We sought, among 13 crystals that contain mercury, a crystal with a longitudinal speed of sound of 5.1 km/s, within 0.1 km/s. The longitudinal speed of sound was calculated for one candidate at a time with PBEsol in Quantum ESPRESSO 7.5. The table below lists the candidates together with their mean atomic mass, which is known in advance.

\begin{tabular}{lr}
\hline
candidate & mean atomic mass (u) \\
\hline
NiCu2Hg (P4/mmm) & 96.6 \\
ZnHgS2 (P3m1) & 82.5 \\
NiHg3 (Cu3Au type) & 165.1 \\
KHgAs (P6\_3/mmc) & 104.9 \\
Cd2HgTe2Se (I-4m2) & 126.6 \\
Be2HgS3 (P3m1) & 52.5 \\
CdHgS2 (Cm) & 94.3 \\
ZnHg3S4 (P-43m) & 99.4 \\
MgHgS2 (R3m) & 72.3 \\
MgZnHgTe3 (P3m1) & 112.2 \\
Zn3HgS4 (P-43m) & 65.6 \\
MgZnHgS3 (P3m1) & 64.4 \\
HgPd3 (Cu3Au type) & 130.0 \\
\hline
\end{tabular}

The choice of the next candidate draws on earlier results for crystals that contain mercury, in which a higher mean atomic mass was mostly accompanied by a lower longitudinal speed of sound.

For MgZnHgTe3, taken first, the result is 3.3 km/s. The result is under the target, so we moved to MgZnHgS3, a crystal with a lower mean atomic mass (64.4 u). Its value is 4.3 km/s. As the result falls short of the target, we turned to Be2HgS3, whose mean atomic mass is lower (52.5 u). The calculated value is 5.1 km/s. This is the crystal sought, identified after three runs.